**Finding the biaxial strain in the (001) plane that gives Ti2NbWO8 (Pm) a prescribed volume per atom**

The question to be answered is at which biaxial strain in the (001) plane the volume per atom of Ti2NbWO8 (Pm) reaches 10.82 Å³, within 0.01 Å³. It is answered by calculations with r2SCAN in the unnamed plane-wave code. Only a limited set of settings is available for the calculations, namely -1.5, -1, -0.5 and 0 %.

At 0 %, the calculation yields 10.96 Å³. The next setting is fixed by the observation that stretching a crystal usually gives it more volume. As the present value is too high, the run is made at -0.5 %. It gives 10.92 Å³.

The linear estimate from the last two runs is about -1.75 %. Since -1.5 % is the nearest available setting, it is chosen, and it gives 10.82 Å³. The target of 10.82 Å³ is thus met within the tolerance, and the search is complete after three runs.